The task is to find the biaxial strain in the (001) plane at which Ge2SiN4 (Cc) has a mean nearest-neighbour distance of 1.7879 Å, within 0.0008 Å. Each trial is a PBEsol calculation in VASP 6.6.1. The settings at which a run can be made are -1.5, -0.75, 0, +0.75 and +1.5 %, and none besides.

At 0 % the calculation gives 1.7819 Å. As the current value is too low and stretching a crystal usually moves its atoms apart, the search moves to +0.75 %. This gives 1.7859 Å.

The last step went the right way but not far enough, so we go further, to +1.5 %. This gives 1.7897 Å. The target of 1.7879 Å lies between the results for +0.75 % and +1.5 %, which are neighbouring settings, but neither result is within the tolerance. The closer of the two is +1.5 %, with 1.7897 Å. A straight line between the two results reaches the target at about +1.14 %.

For reference, the following table gathers every run made in this exercise, in the order performed.

```
strain (%)  mean nearest-neighbour distance (Å)
0                                        1.7819
0.75                                     1.7859
1.5                                      1.7897
```